### Pressure required for a target mean nearest-neighbour distance in ZrCdAu6Se6 (R3)

The question here is at which pressure the mean nearest-neighbour distance of ZrCdAu6Se6 (R3) reaches 2.58 Å, within 0.01 Å. Calculations with PBEsol in VASP 6.6.1 are used to answer it. Calculations can be run only at the following settings: 0, 2, 4 and 6 GPa.

The search begins at 0 GPa. The result is 2.52 Å.

The starting setting sat at the edge of what is available, and the value it produced is too low. That leaves only settings on one side. Running 4 GPa next gives 2.58 Å.

The value falls within the tolerance of the target, which completes the search in two runs.